We looked among 9 nickel-doped crystals for one whose substitution energy came to 1.20 eV, within 0.06 eV, calculating one candidate after another with SevenNet-l3i5 in SevenNet. The table below shows the change in volume per atom for every candidate, taken from earlier calculations.

```
candidate   crystal structure                      defect  change in volume (%)
CrCuS2                    R3m  Ni-doped, cell of 28 atoms                -0.815
W                         bcc  Ni-doped, cell of 32 atoms                -0.586
CaCoAgAs2               I-4m2  Ni-doped, cell of 30 atoms                -0.068
GaCuHg2Se4                I-4  Ni-doped, cell of 40 atoms                -1.283
CdTe              zinc blende  Ni-doped, cell of 32 atoms                -2.631
Hf4Co7Ge6               Im-3m  Ni-doped, cell of 34 atoms                -0.018
GaAs                 wurtzite  Ni-doped, cell of 36 atoms                -1.552
Li2FeCoP2               P-4m2  Ni-doped, cell of 24 atoms                -4.334
AlRu                CsCl type  Ni-doped, cell of 32 atoms                -0.371
```

Earlier results for nickel-doped crystals showed that those with a larger change in volume per atom mostly had a lower substitution energy, and this guided the choice.

The first candidate was Ni-doped Hf4Co7Ge6, with a substitution energy of -0.17 eV.

With the result too low, the next pick was Ni-doped CdTe, whose change in volume per atom was smaller at -2.631 %. It gave 1.26 eV.

With that result, the search had found its crystal after two runs.